Which share of Li replaced by Na gives Li3TaSe3S (R3m) the wanted refractive index

Search log for Li3TaSe3S (R3m): which share of Li replaced by Na gives a refractive index of 1.57, with a tolerance of 0.01? Each point is an r2SCAN calculation in the unnamed plane-wave code. Only 0, 33.3, 66.7 and 100 % are available as settings for the runs.

At 100 %, the first calculation returns 1.55. Since the opening run already used the extreme setting and fell short, the search can only move one way from here. Running 33.3 % next: 1.69.

The target lies between the results at 33.3 % and 100 %, so the next run is at 66.7 %, between the two. It gives 1.61. Neither 66.7 % nor 100 % comes within tolerance of the target, although the two neighbours bracket 1.57. Of the two, 100 % is closer, at 1.55. By linear interpolation the target would sit at about 89 %.